### Finding the strain along [111] under uniaxial stress at which Sn (diamond) reaches a given density

In this exercise we look for the strain along [111] under uniaxial stress at which Sn (diamond) has a density of 5.686 g/cm³, within 0.006 g/cm³. The calculations are done with PBEsol in GPAW. The setting cannot be varied freely here, because results can be obtained at -2, -1, 0, +1 and +2 % and at no other values.

We begin at +1 % and obtain 5.655 g/cm³. At this stage the value is too low. It is known that stretching a crystal usually lowers its density, and so the setting 0 % should bring the value closer to the target. The run gives 5.683 g/cm³. Since this is close enough to the target of 5.686 g/cm³, no further runs are needed.